For Sr2AuC (Cmcm), the thickness of a film with (001) faces is sought at which the work function comes to 2.228 eV (within 0.005 eV). Calculations with PBE in SIESTA 5.4.2 were used for this. The available settings are limited to 5, 7.5, 10 and 12.5 Å.

Starting at 7.5 Å, the result is 2.247 eV. Because the value lies above the target and the direction is unknown after one run, a run at 5 Å followed. It gives 2.368 eV.

As the last step moved away from the target, a run at 10 Å on the opposite side was made. It yields 2.225 eV. The result is close enough to the target of 2.228 eV, and three runs were needed in total.